# Finding the biaxial strain in the (001) plane at which K2SnCl6 (Fm-3m) reaches a set density

This search varies the biaxial strain in the (001) plane for K2SnCl6 (Fm-3m). The target density is 2.711 g/cm³, within 0.005 g/cm³. Each run is a calculation with r2SCAN in GPAW 26.7.0. Only the settings -2, -1, 0, +1 and +2 % can be computed.

The first run, at 0 %, gives 2.737 g/cm³. The value so far is too high. Since stretching a crystal usually lowers its density, the next setting is +2 %. It gives 2.688 g/cm³.

Drawing a straight line through the last two results points to about +1.1 %. The next run is at +1 %, the nearest possible. It gives 2.711 g/cm³. This is within the tolerance. The search ends.